Goal: among 9 selenium-doped crystals that contain sulfur, find one with a change in volume per atom of 0.683 %, within 0.010 %. Change in volume per atom is calculated one candidate at a time with SevenNet-l3i5+D3(BJ) in SevenNet 0.13.0.

For each candidate, distance to the site's neighbours is already known from earlier calculations:

| candidate | crystal structure | defect | mean distance to neighbours (Å) |
|---|---|---|---|
| HfSnS4 | P-3m1 | Se-doped, cell of 24 atoms | 2.668 |
| Mo2TeS3 | P3m1 | Se-doped, cell of 24 atoms | 2.540 |
| GeS2 | P4_2/nmc | Se-doped, cell of 24 atoms | 2.407 |
| Bi4Te3S3 | R3m | Se-doped, cell of 30 atoms | 3.041 |
| ZrSnS4 | P-3m1 | Se-doped, cell of 36 atoms | 2.699 |
| Sb4AsPS4 | Cm | Se-doped, cell of 30 atoms | 2.761 |
| Li2CdSnS4 | Pmn2_1 | Se-doped, cell of 32 atoms | 2.539 |
| Sb2Te2S | R3m | Se-doped, cell of 35 atoms | 2.851 |
| Cu3PS4 | Pmn2_1 | Se-doped, cell of 32 atoms | 2.344 |

Earlier results for selenium-doped crystals that contain sulfur show that a larger distance to the site's neighbours mostly comes with a smaller change in volume per atom. This guides the choice of candidate.

Se-doped HfSnS4 is run first and gives 0.860 %.

This is too high, so a crystal with a larger distance to the site's neighbours comes next: Se-doped ZrSnS4, whose distance to the site's neighbours is 2.699 Å. It gives 0.728 %.

The result is above target, so Se-doped Sb4AsPS4, with a larger distance to the site's neighbours of 2.761 Å, is next. It gives 0.707 %.

From a linear estimate, the target lies at a distance to the site's neighbours of about 2.832 Å. Se-doped Sb2Te2S has 2.851 Å and yields 0.688 %.

That matches the target of 0.683 %, so this crystal is the answer. Search closed after four runs.